The goal is a Debye temperature of 821.4 K for MgAl2C2 (P-3m1), within 0.8 K, by adjusting the strain along [11-20] under uniaxial stress. The runs below were done with PBEsol in Quantum ESPRESSO. Only the following settings can be run: -1, 0, +1 and +2 %.

Starting at 0 %, the calculation gives 826.1 K. The value is above the target. With only one point the direction is unknown, so I tried +1 % next, which gives 821.1 K. That falls within the tolerance around the target, which ends the search.